The task is to determine at which biaxial strain in the (100) plane the effective electron mass of Zr2HfTiO8 (P1) comes to 2.227 mₑ within 0.004 mₑ. Each run is an LDA calculation in VASP 6.6.1. In this exercise the calculations can be carried out only at the settings -0.5, 0, +0.5 and +1 %, so the answer must be chosen from among these values.

At 0 %, the starting point, the result is 2.274 mₑ. This is too high, and a single run does not tell us which way to go, so we make a second run at −0.5 %. It gives 2.319 mₑ. Drawing a straight line through the last two results, we expect the target near +0.52 %. We therefore run at +0.5 %, the closest setting available, and obtain 2.246 mₑ. The value moved the right way, though not far enough. A run further on, at +1 %, gives 2.229 mₑ. That is close enough to 2.227 mₑ to meet the tolerance, and the search is therefore finished.